## A target effective hole mass among crystals of four elements

Which of 11 crystals of four elements has an effective hole mass of 0.342 mₑ, within 0.070 mₑ? We calculate the effective hole mass for one candidate at a time, with LDA in GPAW. All structures are first relaxed with PBE. Only then do we compute the values. For each candidate, earlier calculations provide the minimum direct gap. We list these values below.

```
candidate            minimum direct gap (eV)
BaSrHf2O6 (Fm-3m)                      3.483
Li2WGeO6 (R-3)                         2.976
CdPbTeSe (P3m1)                        1.149
Li4PbSe2I2 (P4/mmm)                    0.758
LuScBi2O6 (P3m1)                       1.624
Pb6TeSe4S (P-6m2)                      0.754
Al10SbAsP8 (Pm)                        0.374
AlGaCu2Te4 (I-4)                       0.388
LuTaPb2O6 (R3)                         1.690
Na2TaNbO6 (P4/m)                       2.125
ZnCdSn2O6 (R3)                         0.994
```

Earlier data on crystals of four elements show a trend. Those with a larger minimum direct gap mostly also have a larger effective hole mass. We let this trend guide the search. The first candidate is BaSrHf2O6. Its effective hole mass comes out as 1.219 mₑ. The result lies above the target. The next candidate needs a smaller minimum direct gap. We take Li2WGeO6 (2.976 eV) and get 2.169 mₑ. Here the guide does not hold. Li2WGeO6 moves away from the target, so the minimum direct gap is not the whole story. We go on. We need a lower value, so we move to a smaller minimum direct gap. Pb6TeSe4S has 0.754 eV and gives 0.357 mₑ. This crystal meets the target. No further calculation is needed.